**The elastic constant C11 of crystals that contain titanium and the choice of a candidate**

Here the task is to find, among 9 crystals that contain titanium, a crystal with an elastic constant C11 of 286.64 GPa, within 10.00 GPa. The elastic constant C11 is calculated in the unnamed code with PBEsol, candidate by candidate.

Earlier calculations give the formation energy of each candidate, as listed below.

| candidate | structure | formation energy (eV/atom) |
|---|---|---|
| BaNaTi2O6 | P4/mmm | -2.75 |
| Ti4AlSiN2 | P-6m2 | -1.34 |
| TiTaMo | I4mm | -0.08 |
| Ti3MoN4 | P-6m2 | -1.42 |
| HfTiCN | P4mm | -1.42 |
| TiVSi2 | P4/mmm | -0.24 |
| ZrHf2TiN4 | P4mm | -1.87 |
| Ti5Ru4W | P4/mmm | -0.60 |
| Ti2InB | P6_3/mmc | -0.41 |

For crystals that contain titanium, previous results indicate that the elastic constant C11 is mostly lower where the formation energy is higher. The search uses this to select candidates.

1. For ZrHf2TiN4, the first candidate, the calculated elastic constant C11 is 493.59 GPa.
2. The value exceeds the target, so the search moves to a higher formation energy, taking Ti5Ru4W (-0.60 eV/atom). Its result is 403.65 GPa.
3. To bring the value down, a crystal with a higher formation energy is needed. TiTaMo, with -0.08 eV/atom, gives 286.70 GPa.

With this result the search is complete after three runs, and this crystal is the one sought.